Which of 13 crystals of four elements has a volume per atom of 10.6 Å³, within 0.6 Å³? The volume per atom is calculated with MACE-MPA-0 in MACE 0.3.16, one candidate at a time. Each candidate's mean atomic mass is already available. Here they are.

```
candidate    structure  mean atomic mass (u)
TiCdTeO2        P4/mmm                 63.98
YSc4BN6           P4mm                 30.30
Mg2Zn3CdO6          Cm                 37.76
Y3Sc2AlN6           Cm                 38.97
NaPTeSe           P3m1                 65.13
HfTiNb2N4         Pmm2                 58.52
Mg2Co3Ni3C2       Pmmm                 42.55
FeNi9PdPt         P4mm                 73.80
Li2Al2Se3S          Pm                 42.10
Cr4InAgSe8       F-43m                 75.89
AlCuHg2Se4         I-4                100.95
AlAuTeSe        P4/nmm                107.63
YSc4GaN6          P2/m                 35.21
```

For crystals of four elements, earlier data suggest the mean atomic mass and the volume per atom mostly rise together: a higher mean atomic mass usually means a larger volume per atom. This steers the search.

1. We start with AlAuTeSe. Its volume per atom comes out at 23.7 Å³.
2. Too high, so the next pick has a lower mean atomic mass. That is HfTiNb2N4, at 58.52 u, and it comes out at 10.7 Å³.

This crystal meets the target, so the search is done.